# Finding the strain along [0001] under uniaxial stress that gives TiSiC2 (R3m) the wanted minimum direct gap

This entry searches for the strain along [0001] under uniaxial stress at which the minimum direct gap of TiSiC2 (R3m) is 1.379 eV, allowing 0.006 eV. PW91 calculations in FLEUR MaX-R8.1 supply the values. Before these calculations, all structures were relaxed with PBE. For reference, the settings that can be run are -2, -1, 0, +1 and +2 %. Values in between cannot be computed directly.

The run at +2 % comes out at 1.317 eV. Only one direction is open now. The first run used the setting at the edge of the range and fell short, so the next run uses 0 %. Its result is 1.377 eV. This meets the target of 1.379 eV within the tolerance, which ends the search.